Finding the pressure that gives K2S (antifluorite) a target band gap

At which pressure does the band gap of K2S (antifluorite) come to 2.94 eV, within 0.03 eV? To answer this, PBEsol calculations are run in FLEUR at several settings. Runs are available only at the following settings: 0, 2, 4, 6 and 8 GPa.

At 0 GPa, the first calculation gives 2.37 eV. With the first run at the edge of the available settings already too low, the search can only continue in one direction. It proceeds to 2 GPa, where the result is 2.57 eV. A straight line through the last two runs reaches the target at about 5.7 GPa. The nearest available setting is 6 GPa, which gives 2.83 eV. A linear estimate from the last two results places the target near 7.7 GPa. The next run is therefore at 8 GPa, the closest setting available, and it gives 2.94 eV. With this result inside the tolerance, the workflow stops, having used four runs in total.